Which of 10 crystals of space group P4/mbm has a density of states near the Fermi level of 0.63 states/eV per atom, within 0.02 states/eV per atom? The density of states near the Fermi level is calculated with PBEsol in VASP, one candidate at a time.

The table gives the mean nearest-neighbour distance of every candidate from earlier calculations.

| candidate | mean nearest-neighbour distance (Å) |
|---|---|
| MnW2B2 | 2.13 |
| LiLa2Rh2 | 2.88 |
| Sc2Pd2Pb | 2.80 |
| Pr2Ge2Sn | 2.80 |
| YB2C2 | 1.75 |
| Ca2Au2Pb | 2.93 |
| Zr2InNi2 | 2.63 |
| LaB2C2 | 1.79 |
| TiNb2Si2 | 2.50 |
| Mo3C2 | 2.24 |

The choice is guided by earlier results for crystals of space group P4/mbm: a larger mean nearest-neighbour distance usually comes with a higher density of states near the Fermi level.

Starting with TiNb2Si2 gives a density of states near the Fermi level of 0.28 states/eV per atom.

The value falls short of the target, so the next candidate has a larger mean nearest-neighbour distance. Zr2InNi2, at 2.63 Å, gives 0.62 states/eV per atom.

That is close enough to the target, and this crystal is the one looked for.